The biaxial strain in the (0001) plane is sought at which the minimum direct gap of SrAlSiH (P3m1) comes to 2.507 eV (tolerance 0.010 eV). Method: PBE0@PBE in GPAW 26.7.0. Each structure was first relaxed with PBEsol. The search is restricted to the settings -2.25, -1.5, -0.75 and 0 %.

A first run at -2.25 % yields 2.532 eV. Since the first run, at an end setting, already gave a value that is too high, only one side is left. Next: -1.5 %, giving 2.479 eV. The target 2.507 eV lies between the results for -2.25 % and -1.5 %, but neither is within the tolerance. Closest is -2.25 %, with 2.532 eV. A straight line between the two reaches the target at about -1.90 %.